## Finding the share of Si replaced by Ge that gives Si (diamond) the right bulk modulus

The aim here is to find the share of Si replaced by Ge at which the bulk modulus of Si (diamond) reaches 79.5 GPa, within 1.0 GPa. Calculations with r2SCAN+rVV10 in VASP provide the answer. Runs are available at 0, 25, 50, 75 and 100 % and at no other settings.

To begin with, a run at 25 % gives 93.8 GPa. Since the value is too high and the direction is not yet known, a second run is made at 75 %. It yields 82.0 GPa.

Heading the right way but not yet far enough, the search pushes on to 100 %, where the result is 75.8 GPa. No available setting delivers the target of 79.5 GPa within the tolerance. It lies between the results of the neighbouring settings 75 % and 100 %, of which 75 % is closer at 82.0 GPa. Drawing a straight line between those two results suggests the target would be met at around 85 %.